Searching crystals that contain tin for a target volume per atom

Using SevenNet-0+D3(BJ) in SevenNet 0.13.0, we calculate the volume per atom of 12 crystals that contain tin one after the other until one of them comes within 0.50 Å³ of 12.89 Å³. Each candidate's mean atomic mass is already available and is shown in the table.

```
candidate    structure  mean atomic mass (u)
Al4SiSnO10        Amm2                    26
Zr2PtSnS8         C2/m                    63
CuSnH12N2O6        P-1                    14
ZnSnN2             R3m                    53
Cd4SiSnO8        F-43m                    52
Al2SnO4           Ama2                    34
ZnSnO3            C2/m                    46
Sr4ZrSn3O12       P4/m                    49
MgSnP2           I-42d                    51
HfSn3SeS7           Pm                    70
SnO2          I4_1/amd                    50
KScSn2O6          Amm2                    42
```

To choose among the candidates, we relied on a trend seen in earlier results for crystals that contain tin: a higher mean atomic mass mostly comes with a larger volume per atom.

First we calculate SnO2 and obtain 14.00 Å³. To bring the value down, we take ZnSnO3, which has a lower mean atomic mass (46 u). This gives 12.90 Å³. This is within the tolerance of the target value, so this crystal is the one we wanted and no further candidates need to be checked.